## Finding a crystal with a chosen band gap among crystals of space group Fm-3m

We look for a crystal with a band gap of 0.936 eV, give or take 0.200 eV, among 13 crystals of space group Fm-3m. The calculations use HSE06 in VASP 6.6.1 and are done for one candidate at a time.

Earlier calculations give the formation energy of each candidate, listed in the table below.

```
candidate  formation energy (eV/atom)
BaGe2PbO6                     -1.7689
Ca2ScTaO6                     -3.2315
Ga6Mo                          0.0978
Cu3Sn                         -0.0159
Ba2BiAsO6                     -2.0016
Ba2ZrSnO6                     -2.9139
Ba6GeO8                       -2.3891
Ba2ScTaO6                     -3.3637
Ba2BiPO6                      -2.1958
Ba2TiNbO6                     -3.1327
SrYPb6                        -0.3804
Ca2NbAlO6                     -3.1095
ScTaPb2O6                     -2.4352
```

Earlier calculations on crystals of space group Fm-3m show that the band gap mostly decreases as the formation energy increases. This rule, which we apply only to crystals of space group Fm-3m, guides the choice.

Starting with Ba2BiAsO6, we find a band gap of 2.616 eV. We are above the target, so we move to SrYPb6, with a higher formation energy of -0.3804 eV/atom. Its result is 0.000 eV. Too low. We therefore choose BaGe2PbO6, whose formation energy is lower (-1.7689 eV/atom), and find 0.875 eV. This is the crystal we were looking for, so the search ends after three runs.